Screening crystals that contain bismuth for a target volume per atom

This memo tracks a search over 10 crystals that contain bismuth. Target volume per atom: 29.7 Å³, within 0.6 Å³. Runs use PBEsol in GPAW, one crystal at a time. The search starts from the known mean atomic mass of each crystal, listed here.

\begin{tabular}{lrr}
\hline
candidate & structure & mean atomic mass (u) \\
\hline
ScNiBi & half-Heusler & 104 \\
TaBiO4 & P-4m2 & 76 \\
AgBiSe2 & R3m & 119 \\
Ca3BiPO8 & R3m & 38 \\
Ga4BiSb3 & Cm & 107 \\
Li3Bi & Fm-3m & 57 \\
KHf2BiO6 & Amm2 & 70 \\
InCo3BiS2 & R-3m & 81 \\
InAgBi & Imm2 & 144 \\
ScAg2BiS4 & P2/m & 75 \\
\hline
\end{tabular}

The choice follows a trend seen in earlier results. For crystals that contain bismuth, those with a higher mean atomic mass mostly have a larger volume per atom. ScAg2BiS4 is calculated first and gives 20.0 Å³. Too low. We choose AgBiSe2, with a higher mean atomic mass of 119 u. It gives 29.7 Å³. This is the crystal in question, and the search is done.